Target: a transverse speed of sound of 12.147 km/s, within 0.090 km/s, among 13 elemental crystals. Each candidate is calculated in turn with WC in GPAW 26.7.0.

From earlier calculations, the candidates have the following mean nearest-neighbour distances.

```
candidate,structure,mean nearest-neighbour distance (Å)
Pt,fcc,2.78
Ge,diamond,2.46
Mo,bcc,2.71
Rh,fcc,2.69
Ir,fcc,2.71
Hf,fcc,3.13
Sn,diamond,2.83
W,bcc,2.74
Pd,fcc,2.75
Ru,fcc,2.67
Nb,bcc,2.83
Ta,bcc,2.85
C,diamond,1.54
```

In elemental crystals, earlier results link a larger mean nearest-neighbour distance mostly to a lower transverse speed of sound. This trend guides which candidate comes next.

1. We start with W, which gives 2.836 km/s.
2. Since the value falls short of the target, C follows, with a smaller mean nearest-neighbour distance (1.54 Å) and a result of 12.193 km/s.

The result is within tolerance, and the search ends with this crystal after two runs.